You want to know what thickness of a film with (110) faces brings the ionisation energy of InSb (zinc blende) to 4.970 eV, give or take 0.010 eV. I find out with LDA in VASP 6.6.1. The available runs cover 4.6, 9.1, 13.7 and 18.2 Å, with nothing in between.

At 18.2 Å, the first run comes out at 4.674 eV.

A value below the target came from the very first run, which used an extreme setting. Only the settings on the opposite side are left, and 9.1 Å is tried next, giving 4.741 eV.

The last step goes the right way but not far enough, so I move on to 4.6 Å. It gives 4.966 eV.

That is within the tolerance, and the search stops here.